We search 10 crystals of space group Fm-3m that contain chlorine for an effective electron mass of 0.314 mₑ within 0.010 mₑ. The effective electron mass of each candidate is calculated separately with LDA in GPAW. The structures were not relaxed with the method used here but with PBEsol.

For each candidate, the band gap has been calculated before. These values are summarised in the table that follows.

| candidate | band gap (eV) |
|---|---|
| Cs2AgBiCl6 | 1.487 |
| Cs2TeCl6 | 2.485 |
| Na6CdCl8 | 3.929 |
| Cs2AgAsCl6 | 0.971 |
| Cs2LaAgCl6 | 3.411 |
| Cs2AgSbCl6 | 1.056 |
| Cs2SeCl6 | 2.529 |
| Cs2AgPCl6 | 0.638 |
| Cs2GeCl6 | 1.973 |
| Cs2PtCl6 | 1.864 |

The choice of candidates is guided by earlier results for crystals of space group Fm-3m that contain chlorine. In these, the effective electron mass is mostly larger when the band gap is larger.

Candidate 1 is Cs2GeCl6. Its effective electron mass is 0.577 mₑ. The result is above the target. A smaller band gap is chosen next: Cs2AgPCl6, with 0.638 eV, which gives 0.312 mₑ. This value is within the tolerance. The search ends with this crystal, after two runs.